## The bulk modulus of crystals that contain gallium and the search for a match

The search covers 12 crystals that contain gallium. The goal is a bulk modulus of 79 GPa, within 2 GPa. One by one, candidates get an rVV10 calculation in the unnamed code.

The volume per atom of every candidate is already known from earlier calculations. Here they are.

```
candidate          volume per atom (Å³)
GaAsP2Se6 (R3)                     26.2
GaSe (R3m)                         25.6
Ga4TeSe2S (Cm)                     26.3
GaAsP2Te6 (R3)                     31.2
GaInGe2Te6 (P312)                  32.1
TiGaCl6 (R3)                       23.9
Ga2Fe2O5 (P-3m1)                   11.4
Ga4TeSe3 (Pm)                      27.3
GaAlP2 (P-4m2)                     21.0
Ga3InS4 (P3m1)                     23.5
Ga4Te3Se (Pm)                      30.2
Ga3InSe4 (P3m1)                    26.8
```

Earlier results give a useful hint, at least for crystals that contain gallium. The volumes per atom and bulk moduli mostly move in opposite directions. So a candidate with a larger volume per atom likely has a lower bulk modulus.

Ga4TeSe3 comes first. It gives 29 GPa. The result is below the target. We turn to a crystal with a smaller volume per atom: GaAlP2, at 21.0 Å³. Its result is 79 GPa. This is the crystal the search was looking for.